Goal: among 9 crystals with the rock-salt structure, a crystal with a melting point of 1787.7 K (within 60.0 K). Each candidate was run singly with r2SCAN in VASP 6.6.1. Melting was simulated with a machine-learned potential, and the result corrected to r2SCAN.

Values of formation energy from earlier calculations, one per candidate:

| candidate | formation energy (eV/atom) |
|---|---|
| PbTe | -0.5209 |
| CaTe | -1.9140 |
| MgS | -1.6838 |
| PbSe | -0.6824 |
| YSe | -2.0209 |
| CaO | -3.2467 |
| CsBr | -2.1151 |
| AgBr | -0.5417 |
| MgSe | -1.4607 |

The next candidate was chosen using earlier results for crystals with the rock-salt structure, in which a higher formation energy mostly came with a lower melting point.

Run 1 was on PbSe. The melting point came to 1303.7 K. To bring the value up toward the target, a lower formation energy was tried: MgS, at -1.6838 eV/atom, which gave 2080.1 K. The last two results, joined by a straight line, placed the target near a formation energy of -1.3067 eV/atom. The nearest candidate left, MgSe at -1.4607 eV/atom, was run next and gave 1747.9 K. Its result lay within the tolerance, so this was the crystal looked for. The search ended after three runs.